## Biaxial strain in the (100) plane needed for a chosen effective electron mass in ZrHfO4 (Pc)

I look for the biaxial strain in the (100) plane that gives ZrHfO4 (Pc) an effective electron mass of 1.27 mₑ, within 0.03 mₑ. Method: r2SCAN, run in VASP. Before computing the values, I relaxed the structures with LDA. I have no settings other than -2, -1, 0, +1 and +2 % to work with.

The first run, at 0 %, gives 1.37 mₑ. The value is too high, and one run gives no direction. Second run at −1 %: 1.66 mₑ. The step went the wrong way. At +1 %, on the other side, I get 1.29 mₑ. That is within the tolerance, so I stop here.